A crystal with a minimum direct gap of 1.883 eV, within 0.100 eV, was sought among 12 crystals that contain gallium. The minimum direct gap was calculated for one candidate after another with rSCAN in VASP. All structures used here had first been relaxed with r2SCAN. Below, each candidate is given with its mean atomic mass, which was known in advance.

| candidate | structure | mean atomic mass (u) |
|---|---|---|
| GaAgO2 | R-3m | 52.4 |
| AlGa2InP4 | Cm | 50.6 |
| ScGaO3 | P6_3/mmc | 32.5 |
| Al3Ga2Sb5 | Imm2 | 82.9 |
| AlGaIn6S8 | Amm2 | 65.1 |
| Sc2GaN3 | I4/mmm | 33.6 |
| AlGa3P4 | P3m1 | 45.0 |
| Ga2In2AsP3 | R3m | 67.1 |
| GaB2N3 | Imm2 | 22.2 |
| YSc4GaN6 | Cm | 35.2 |
| Ga4GeO8 | C2/m | 36.9 |
| Ga2BSbAs2 | I-4m2 | 70.3 |

The candidates were chosen with the help of earlier results for crystals that contain gallium, in which a higher mean atomic mass mostly goes together with a smaller minimum direct gap. The first candidate taken was Ga2BSbAs2, and its minimum direct gap came out as 0.355 eV. To bring the result up, AlGa3P4 was taken next, as its mean atomic mass of 45.0 u is lower. It gave 1.881 eV. This agrees with the target of 1.883 eV within the tolerance, and the search was concluded with this crystal. In total, two runs were made.